At what pressure does the density of CdPdSi (Fmmm) come to 8.45 g/cm³, give or take 0.02 g/cm³? This search answers the question with PBEsol calculations run in VASP. Runs are available at 0, 1.5, 3 and 4.5 GPa and at no other settings.

A first calculation at 1.5 GPa returns 8.30 g/cm³. The value obtained so far is too low. Since pressure raises the density, the next run uses 3 GPa, which gives 8.39 g/cm³.

From the last two results, a linear estimate places the target at roughly 4.0 GPa. The run at 4.5 GPa, the nearest available setting, yields 8.48 g/cm³. No setting reaches the target of 8.45 g/cm³. It lies between the results for the neighbouring settings 3 GPa and 4.5 GPa, but neither is within the tolerance. The closest is 4.5 GPa, with 8.48 g/cm³. A straight line between the two results would reach the target at about 4.0 GPa.

All runs discussed so far are collected in the following table, in the order they were carried out.

| pressure (GPa) | density (g/cm³) |
|---|---|
| 1.5 | 8.30 |
| 3 | 8.39 |
| 4.5 | 8.48 |